One by one, 13 crystals of space group Imm2 are calculated with r2SCAN in the unnamed code, with the goal of finding an electronic permittivity of 7.4 within 0.2. The band gap of every candidate is already known from earlier calculations and is collected below.

```
candidate     band gap (eV)
Y2Sc2Ga2InN7           1.50
Sc3AlGaN5              1.23
Na5LiC6                3.76
BeCd2Te3               1.71
Y2Sc2In3N7             1.61
Mg2Zn2SiSnO8           2.62
LuYAl2O6               5.13
MgZn4S3O2              1.34
MgZn4S4O               2.17
ZnSiO3                 3.26
Y2Sc2GaIn2N7           1.62
K2TaNbO6               2.51
Al2InAsP2              1.69
```

Within crystals of space group Imm2, earlier results link a larger band gap to a lower electronic permittivity in most cases, which offers a guide for the search.

1. A first calculation on Al2InAsP2 yields 8.4.
2. This is too high, so a crystal with a larger band gap is chosen next: K2TaNbO6, with a band gap of 2.51 eV. It gives 4.9.
3. Drawing a straight line through the two most recent results, the target corresponds to a band gap of roughly 1.92 eV. Of the candidates left, BeCd2Te3 (1.71 eV) is nearest, and its result is 7.4.

With 7.4, BeCd2Te3 meets the target of 7.4, and the search ends after three runs.